This section looks for an effective hole mass of 2.148 mₑ, within 0.080 mₑ, among 15 crystals that contain cadmium. We compute the effective hole mass of each candidate separately, with GLLB-SC in GPAW. All structures were first relaxed with PBE. The calculations here used those structures. Earlier calculations provide the band gap for each candidate, as listed in the table.

```
candidate       structure  band gap (eV)
Mg2Cd2Te3Se          Pmm2           2.29
MgZn2Cd3Hg2Te8         C2           1.08
Cd2SeSO8             Amm2           4.36
BeCd2TeSe2           P3m1           1.76
MgZnCd2Te4             Cm           1.88
ZnCd3Se4               Cm           1.43
Mg3Zn2Cd3S8          C2/m           1.78
Cd4SeS3              P3m1           1.74
MgZnCdS3             P3m1           3.08
Sr3CdF8             Pm-3m           8.83
Cd6Te3Se2S             Cm           0.91
MgZn2CdSe4          P-42m           2.38
MgZnCd2Te3Se         Pmm2           1.67
ZnBeCdS3             P3m1           3.15
Zn2CdHgTe4             Cm           0.74
```

In earlier results for crystals that contain cadmium, the band gap and the effective hole mass mostly rise together. A larger band gap thus points to a larger effective hole mass. This guides the choice.

We start with MgZn2CdSe4. The calculated effective hole mass is 0.352 mₑ. This lies below the target. We therefore try Cd2SeSO8, whose band gap is larger, at 4.36 eV. Its result is 2.186 mₑ. The crystal matches the target within the tolerance. The search ends.